**Which of the crystals that contain antimony has the wanted maximum atomic spin moment**

The task is to find, among 14 crystals that contain antimony, a crystal with a maximum atomic spin moment of 7.0 μB, give or take 0.2 μB. We compute the candidates one by one with PBE+U in VASP.

Here is the volume per atom of each candidate, taken from earlier calculations.

| candidate | structure | volume per atom (Å³) |
|---|---|---|
| GdMnSb3 | Pbcm | 24.25 |
| Li2Cr3SbO8 | R-3m | 11.13 |
| Ga2Co2Sb2O9 | Pbam | 12.40 |
| Fe4Sb2O9 | Cc | 11.81 |
| La5NiSb3O16 | P-1 | 13.94 |
| Fe3Cu2SbO8 | R-3m | 11.66 |
| Gd4HfSb9 | P4/n | 28.51 |
| Cs2Mn2Sb2O7 | Imm2 | 23.12 |
| EuOs4Sb12 | Im-3 | 24.74 |
| Co3Cu4SbO8 | R-3m | 12.17 |
| Eu3Ag2Pd4Sb5 | Pmmn | 24.04 |
| V2Sb2O7 | Imma | 12.30 |
| Fe2BiSb2O7 | P2_1 | 13.93 |
| Sr2FeSb2O8 | C2/m | 18.02 |

Earlier results for crystals that contain antimony show that a larger volume per atom mostly goes with a larger maximum atomic spin moment. This guides the choice.

The first candidate is Ga2Co2Sb2O9. Its maximum atomic spin moment comes out as 0.0 μB.

That falls short. A larger volume per atom should help, so we take Gd4HfSb9 with 28.51 Å³. It yields 6.9 μB.

That is the crystal we were after. The search ends.